## La4Y2O9 (C2/m): which biaxial strain in the (001) plane gave the volume per atom we were after

We used UPET 0.3.1 with PET-OMat-S to work out which biaxial strain in the (001) plane gave La4Y2O9 (C2/m) a volume per atom of 15.29 Å³, allowing 0.03 Å³ either way. Only the settings -2.25, -1.5, -0.75 and 0 % are admissible for the calculations.

At 0 %, the starting point, the calculation gave 15.62 Å³. Since stretching a crystal usually gives it more volume, and our value was too high, we went to −0.75 % next. It came out at 15.45 Å³. We drew a straight line through the last two points, which hit the target near −1.46 %. We ran at −1.5 %, the closest setting we had, and got 15.27 Å³. This was close enough to 15.29 Å³, so no further runs were needed.